Which of 9 crystals of three elements has a maximum zone-centre phonon frequency without LO shift within 20.00 cm⁻¹ of 805.00 cm⁻¹? Candidates are calculated one by one with SevenNet-l3i5 in SevenNet.

The following values of the volume per atom come from earlier calculations on the candidates.

```
candidate  structure  volume per atom (Å³)
CdSnSb2          R3m                 36.35
LaTaO4         P-4m2                 12.78
ZrHf4O10        C2/m                 11.00
SrHfI2         P-3m1                 29.54
SnSiO4          Cmmm                 10.15
Mn2NiSe4      spinel                 19.01
ZrSiO4          Cmmm                 10.66
HgSiO3           R32                 10.97
TiAl4W          Amm2                 15.37
```

The candidates are crystals of three elements. For such crystals of three elements, earlier results link a larger volume per atom with a lower maximum zone-centre phonon frequency without LO shift in most cases. The choice relies on this link.

1. For the first candidate, CdSnSb2, the maximum zone-centre phonon frequency without LO shift comes out as 174.39 cm⁻¹.
2. To bring the value up, LaTaO4 is calculated next, with a smaller volume per atom of 12.78 Å³. It yields 631.37 cm⁻¹.
3. The value falls short of the target, so the search moves to a smaller volume per atom. SnSiO4, at 10.15 Å³, gives 800.23 cm⁻¹.

This crystal is the one that was looked for, and the search ends here.